The task is to find the pressure at which GaCuO2 (P3m1) has a lattice parameter a of 3.218 Å, within 0.005 Å, using PBE calculations in CP2K. Here the choice is restricted: a run can be set up at 0, 2, 4 and 6 GPa, but nowhere else.

To begin with, a calculation at 0 GPa yields 3.256 Å. It is well established that pressure usually shortens the lattice parameters. Given that the current value is too high, 2 GPa is the natural next choice, and it yields 3.234 Å.

A linear estimate puts the target at about 3.5 GPa. With 4 GPa as the closest available setting, the calculation returns 3.209 Å. The search ends without a match. The settings 2 GPa and 4 GPa are neighbours, and the target of 3.218 Å lies between their results, yet neither comes within the tolerance. The closer of the two is 4 GPa, with 3.209 Å, and a straight line between the two results reaches the target at about 3.3 GPa.